The question was what strain along [100] under uniaxial stress brings the band gap of CuAgS (Cmcm) to 1.050 eV, give or take 0.030 eV. I searched for the answer with HSEsol in VASP 6.6.1. All structures had been relaxed with r2SCAN first, and I used them as they were. Of all the settings, only -2.4, -1.2, 0, +1.2 and +2.4 % are open to me for runs.

I started at +1.2 % and got 1.218 eV.

The value was above the target. Since a single run doesn't show the direction, I made a second one at 0 %, which gave 1.065 eV.

That falls within the tolerance, so I did not need further runs. It took two runs in all.